# The biaxial strain in the (001) plane needed for a set in-plane stress of BaZrAl2O6 (P2_1/c)

At which biaxial strain in the (001) plane does the in-plane stress of BaZrAl2O6 (P2_1/c) reach -2.451 GPa, within 0.400 GPa? Answered by r2SCAN calculations in VASP 6.6.1. Only -2.4, -1.2, +1.2 and +2.4 % are available as settings.

Start at +1.2 %, giving 2.170 GPa.

The result so far is too high, and more stretching needs more tensile stress. -2.4 % is therefore next and gives -4.695 GPa.

A straight line through the last two runs reaches the target near -1.2 %. The nearest available setting is -1.2 %, which gives -2.295 GPa.

This lies within tolerance. No further runs are needed.